Calculations with AM05 in SIESTA were used to find which of 11 crystals that contain aluminium has a Debye temperature of 276.3 K, within 20.0 K. We calculated one candidate at a time. The table below lists the volume per atom of each candidate, taken from earlier calculations.

| candidate | volume per atom (Å³) |
|---|---|
| LiAl5S8 (F-43m) | 18.012 |
| Al2SbP (P-4m2) | 24.922 |
| LiAlSn (half-Heusler) | 21.982 |
| AlB3P4 (P-43m) | 13.884 |
| AlSb (wurtzite) | 29.681 |
| LiAlSi (half-Heusler) | 17.291 |
| AlNi (R-3m) | 12.176 |
| LiAlGe (half-Heusler) | 17.894 |
| Ba2TaAlO6 (Fm-3m) | 12.659 |
| Al5AuS8 (F-43m) | 18.493 |
| AlGaIn2As4 (P-42m) | 25.971 |

The search is guided by a trend seen in earlier results for crystals that contain aluminium. In these, a larger volume per atom is mostly accompanied by a lower Debye temperature.

The first calculation, for LiAlSi, gave 673.9 K. The value was too high. The next candidate, AlSb, has a larger volume per atom of 29.681 Å³, and it gave 284.4 K. It is therefore the crystal that was looked for. The search required two runs.